The task was to find, by calculation with PET-MAD-S 1.6 in UPET, the pressure at which LaSc2SbO6 (R32) has a mean nearest-neighbour distance of 2.0806 Å within 0.0030 Å. Keep in mind that we can run it at 0, 4, 8, 12 and 16 GPa, and at no other setting.

The first run was at 8 GPa, with a result of 2.0946 Å. The value so far is too high. Since pressure usually brings the atoms closer together, the next setting belongs on the side that corrects this, so I tried 16 GPa, which gives 2.0692 Å.

Drawing a straight line through the last two results puts the target at roughly 12.4 GPa. The closest setting I could use was 12 GPa, and it gave 2.0813 Å. That meets the target within the tolerance, so there was no need to go further. In all, the search used three runs.